# The strain along [0001] under uniaxial stress at which AlN (wurtzite) has the wanted uniaxial stress

Which strain along [0001] under uniaxial stress puts the uniaxial stress of AlN (wurtzite) at 3.2 GPa, within 0.6 GPa? Calculations with PBE in GPAW 26.7.0 settle it. Runs are only available at -2, -1, +1 and +2 %.

I started at −1 % and got −3.1 GPa. More stretching needs more tensile stress. With the current value too low, that points to +2 %, and the run there gives 6.4 GPa. Drawing a straight line through the last two results gives about +1.0 %. At +1 %, the closest setting, the result is 3.2 GPa. That meets the target of 3.2 GPa within the tolerance, so no further runs are needed.